Search over biaxial strain in the (0001) plane for a target density in TaNbCN (P-6m2)

This section determines the biaxial strain in the (0001) plane at which TaNbCN (P-6m2) has a density of 11.67 g/cm³, within 0.04 g/cm³, using PBEsol in VASP. For this search, the permitted settings are -2, -1, 0, +1 and +2 % and no others.

The first run, at 0 %, gives 11.35 g/cm³. So far the value is too low. Since stretching a crystal usually lowers its density, the next setting lies on the side that corrects this, and −1 % gives 11.54 g/cm³. According to a straight line through the last two runs, about −1.7 % should meet the target. The run at −2 %, the closest setting, gives 11.74 g/cm³. The search ends without a match. Between −2 % and −1 %, which are neighbours among the available settings, the target of 11.67 g/cm³ is bracketed, yet both results miss the tolerance. The nearer one belongs to −2 % (11.74 g/cm³), and linear interpolation puts the target at about −1.7 %.